At which pressure does the entropy at 298 K of Li2O (antifluorite) come to 10.07 J/(K·mol of atoms), within 0.10 J/(K·mol of atoms)? Calculations with PBEsol in VASP answer this. Results are available for 0, 2.5, 5 and 10 GPa, and nowhere in between.

A first calculation at 0 GPa yields 12.14 J/(K·mol of atoms). A first run at the edge of the range gave a value that was too high. Because settings remain on one side only, 5 GPa is tried next. It gives 10.96 J/(K·mol of atoms). A linear estimate from the previous two runs gives about 8.8 GPa. Next comes 10 GPa, the nearest available setting, with 10.07 J/(K·mol of atoms). That result is close enough to 10.07 J/(K·mol of atoms), and the search stops after three runs.